Which of 9 crystals of space group I4mm that contain oxygen has a formation energy of -2.630 eV/atom, to within 0.040 eV/atom? To find out, the formation energy is calculated for one candidate at a time with r2SCAN+rVV10 in the unnamed code.

Previous calculations supply the volume per atom of all the candidates, gathered in the table below.

| candidate | volume per atom (Å³) |
|---|---|
| SrPb3O4 | 19.158 |
| BaTi2PbO6 | 12.701 |
| BaSrCa2Sb2O | 28.809 |
| BaAl2Pb3Bi2O12 | 13.108 |
| ZrTiPb2O6 | 13.381 |
| MgCdPb2O4 | 17.518 |
| Mg5CdPb6O12 | 17.567 |
| BaNb2Al2Pb3O12 | 12.291 |
| TiPbTeO2 | 17.524 |

Previous results for crystals of space group I4mm that contain oxygen suggest a useful rule: where the volume per atom is larger, the formation energy is mostly higher too. The search makes use of this.

First up is SrPb3O4: its formation energy comes out at -1.642 eV/atom.

That is too high, so the next candidate should have a smaller volume per atom: BaNb2Al2Pb3O12, with 12.291 Å³. It gives -2.627 eV/atom.

This crystal is the one the search set out to find.